For ZnCdP2S6 (C2), a mean nearest-neighbour distance of 2.1631 Å is wanted, within 0.0010 Å. The biaxial strain in the (001) plane that gives it is found from PBE+D3(BJ) calculations in VASP. No settings other than -2, -1, 0, +1 and +2 % can be used for the runs.

The starting point is 0 %. There, 2.1535 Å is found. +1 % is chosen next. The reason is that the current value is too low and stretching a crystal usually moves its atoms apart. The run at +1 % gives 2.1598 Å.

The step went the right way. It fell short, so +2 % is taken next. It gives 2.1661 Å. Between +1 % and +2 %, no further settings are available. The target of 2.1631 Å falls between their results, but neither is within the tolerance. The closer value, 2.1661 Å, is given by +2 %. By a straight line between the two results, the target would be reached at about +1.5 %.